Searching crystals of three elements for a given band gap

The task is to find, among 15 crystals of three elements, a crystal whose band gap is 1.206 eV to within 0.200 eV. I run G0W0@PBEsol calculations in VASP for one candidate after another. All structures come from an earlier relaxation with PBEsol.

The table below gives the mean atomic mass of each candidate, which is known in advance.

```
candidate              mean atomic mass (u)
V2CdO6 (C2/m)                            34
Ca2ZnN2 (I4/mmm)                         35
NaLi7Se4 (P-43m)                         32
Ga2AsP (P-4m2)                           61
ZrPtGe (half-Heusler)                   120
Al2InP3 (Imm2)                           44
Sc3GaN4 (Cmmm)                           33
VCoSi (half-Heusler)                     46
MgZnSe2 (R-3m)                           62
B3BiO6 (C2)                              34
Al4As3P (Pmm2)                           45
AlInO3 (R32)                             38
ScAlO3 (P6_3/mmc)                        24
MgPbSe2 (R-3m)                           97
Al2SeS (Pmn2_1)                          41
```

Earlier results for crystals of three elements show that those with a higher mean atomic mass mostly have a smaller band gap. I use this to guide my choice. I start with Ga2AsP, whose band gap comes out as 1.543 eV. Since the value is too high, I choose a crystal with a higher mean atomic mass, namely MgZnSe2 at 62 u. Its result is 1.199 eV. This crystal meets the requirement, so no further candidates need to be checked.